# Crystals that contain calcium with a desired effective electron mass

Among 8 crystals that contain calcium, we seek one with an effective electron mass of 0.87 mₑ ± 0.02 mₑ, computing candidates in turn with r2SCAN using VASP 6.6.1.

Previously calculated band gaps of the candidates are given below.

\begin{tabular}{lrr}
\hline
candidate & structure & band gap (eV) \\
\hline
K2CaC2O6 & R-3m & 5.11 \\
CaCdHg6S8 & P-42m & 0.54 \\
Ca4CI4 & I4/mmm & 0.34 \\
Ca4Bi2O & I4/mmm & 1.20 \\
Sr2CaAsBr3 & P4/mmm & 1.80 \\
Ca2MgTe3 & P-3m1 & 2.08 \\
CaTiO3 & Amm2 & 2.59 \\
CaBr2 & rutile & 5.01 \\
\hline
\end{tabular}

The choice is guided by earlier results for crystals that contain calcium: those with a larger band gap mostly have a larger effective electron mass. CaCdHg6S8 is tried first, with an effective electron mass of 0.08 mₑ. Too low. A larger band gap is needed, so K2CaC2O6 (band gap 5.11 eV) is calculated, giving 0.86 mₑ. With this result, the crystal matching 0.87 mₑ is found.